We look for the biaxial strain in the (111) plane at which BaSrHf2O6 (Fm-3m) has a volume per atom of 14.61 Å³, within 0.02 Å³. The runs use PBE in GPAW 26.7.0. The available settings are -1, -0.5, 0, +0.5 and +1 %. No other settings can be run.

Starting at 0 % yields 14.67 Å³. Because stretching a crystal usually gives it more volume, a result that is too high calls for a move toward -0.5 %. That run gives 14.58 Å³. Neighbouring settings -0.5 % and 0 % bracket the target of 14.61 Å³. Neither result is close enough. The nearer one is -0.5 %, with 14.58 Å³. A straight line between them meets the target at about -0.33 %.